The density of NbMoN2 (P6_3/mmc) depends on the strain along [0001] under uniaxial stress. Which strain along [0001] under uniaxial stress gives 8.59 g/cm³, within 0.01 g/cm³? MACE-MPA-0 calculations in MACE are used to find out. Runs are available only at 0, +0.8, +1.6 and +2.4 %.

The first run is at 0 %. It gives 8.66 g/cm³. So far the value is too high. The search moves to +1.6 % because stretching a crystal usually lowers its density. Result: 8.59 g/cm³. Result: +1.6 %, with 8.59 g/cm³. This meets the target.